The target is a volume per atom of 23.106 Å³ for InPdSn2 (P-3m1), with a tolerance of 0.040 Å³. We vary the biaxial strain in the (10-10) plane and calculate each setting with PBEsol in GPAW. For this question the available settings are -2.4, -1.2, 0, +1.2 and +2.4 %. Intermediate values cannot be run.

At 0 %, the first calculation gives 23.506 Å³. The result so far is too high, and stretching a crystal usually gives it more volume. On that basis the search continues with −1.2 %, which returns 23.319 Å³. The last two points, joined by a straight line, suggest about −2.6 %. We take the nearest available setting, −2.4 %, which gives 23.093 Å³. This meets the target of 23.106 Å³ within the tolerance, so no further runs are needed.

The runs discussed above are listed in the table that follows, in the order they were performed.

| strain (%) | volume per atom (Å³) |
|---|---|
| 0 | 23.506 |
| −1.2 | 23.319 |
| −2.4 | 23.093 |